We want to find the share of Al replaced by In at which Zn2Al3GaO8 (R-3m) has a formation energy of −1.784 eV/atom, allowing a tolerance of 0.040 eV/atom. The calculations use MACE-MPA-0+D3(BJ) in MACE. The available settings for this search are 0, 33.3, 66.7 and 100 %, so the answer has to be taken from these alone.

The initial setting is 66.7 %, and it gives −2.021 eV/atom. This is too low, and a single run does not show which way to go. A second run at 0 % gives −2.623 eV/atom.

A straight line through the last two runs reaches the target at about 93 %. The nearest available setting is 100 %, which gives −1.769 eV/atom. This is within the tolerance of the target, so the search ends here.

All runs discussed so far are summarized in the following table, listed in the sequence in which they were carried out.

```
share replaced (%),formation energy (eV/atom)
66.7,-2.021
0,-2.623
100,-1.769
```